Calculations with PBEsol, carried out in the unnamed code, were used to determine the biaxial strain in the (10-10) plane at which the minimum direct gap of CuScO2 (P6_3/mmc) equals 2.27 eV within 0.01 eV. The search is restricted to the computed settings, namely -2.4, -1.2, 0, +1.2 and +2.4 %.

The run at 0 %, the first of the series, gives 2.33 eV. The result lies above the target. To establish the direction, a second calculation is performed at +2.4 %, which yields 2.27 eV. The search therefore ends, having required two runs in total.